# Volume per atom of Si7Sn (P-43m) as a function of biaxial strain in the (001) plane

For Si7Sn (P-43m), the biaxial strain in the (001) plane that gives a volume per atom of 21.497 Å³ within 0.020 Å³ is determined with PET-OMAD-S, using UPET 0.3.1. Only the settings -1, -0.5, 0, +0.5 and +1 % are available for runs.

The search is started at 0 %, where 21.561 Å³ is obtained. The value obtained so far is too high. Since stretching a crystal usually gives it more volume, -1 % was run next, and 21.346 Å³ was obtained. The last two runs, joined by a straight line, point to about -0.30 %. The nearest setting that can be used is -0.5 %, where 21.458 Å³ is found. 21.497 Å³ is bracketed by the results for -0.5 % and 0 %, two neighbouring settings, but neither result is within the tolerance, so no setting is found. The nearest result, 21.458 Å³, was obtained for -0.5 %. Interpolation along a straight line between the two gives about -0.31 %.

All runs described above are listed below in the order in which they were made.

\begin{tabular}{lr}
\hline
strain (\%) & volume per atom (Å³) \\
\hline
0 & 21.561 \\
-1 & 21.346 \\
-0.5 & 21.458 \\
\hline
\end{tabular}